The exercise asked at which share of Se replaced by S the lattice parameter c of Ga2CuPSe2 (I-4m2) reached 16.234 Å, within 0.030 Å. Calculations with HSE06 in the unnamed plane-wave code were used to answer it. Runs could be carried out only at 0, 25, 50, 75 and 100 %, so the search was restricted to these settings.

The search started with a run at 50 %, which gave 16.595 Å. Too high, but one run alone did not reveal which way to move. A run at 100 % followed and gave 16.252 Å. The result was close enough to 16.234 Å, within the tolerance, and the search stopped here.